### Identification of a crystal with a target shear modulus among crystals of space group P4/nmm

Among 12 crystals of space group P4/nmm, one is to be found whose shear modulus equals 23.73 GPa within a tolerance of 4.00 GPa. The candidates are calculated one after another, with MACE-MPA-0+D3(BJ) in MACE 0.3.16.

For each candidate, the mean nearest-neighbour distance has been calculated previously. These values are collected in the table.

```
candidate	mean nearest-neighbour distance (Å)
ZnSe	2.523
YIO	2.616
LaIO	2.736
LiHO	1.301
NaLiTe	2.865
ZrSiSe	2.680
LuBiS2O	2.445
Na2ScH4ClO4	1.415
ZrSiTe	2.781
ZrSiS	2.591
Na2GaH4ClO4	1.397
Na2InH4ClO4	1.415
```

For crystals of space group P4/nmm, earlier results indicate that the shear modulus is mostly higher where the mean nearest-neighbour distance is larger. This trend is used in choosing the next candidate. A first calculation is made for Na2InH4ClO4, giving 10.72 GPa. As the result is too low, LuBiS2O is taken next, its mean nearest-neighbour distance of 2.445 Å being larger. The calculation gives 23.13 GPa. This crystal meets the target within the tolerance, and no further candidates are examined after two runs.